This search targets a mean nearest-neighbour distance of 2.6784 Å (within 0.0060 Å) for Ta2Ni (I4/mcm) by varying the share of Ni replaced by Pt. All runs use EAM in LAMMPS. For this question I was limited to 0, 25, 50, 75 and 100 %.

I begin at 50 %, where I find 2.6437 Å. This is too low, and a single run does not show which direction to take, so I run a second calculation at 25 %. It gives 2.5667 Å. Since the last step went the wrong way, I run at 75 % on the other side and find 2.6459 Å. Drawing a straight line through the two most recent results, I place the target at about 96 %. The calculation at 100 %, the closest setting available, yields 2.6825 Å. The run at 100 % gives 2.6825 Å and thus meets the target. In total, I needed four runs.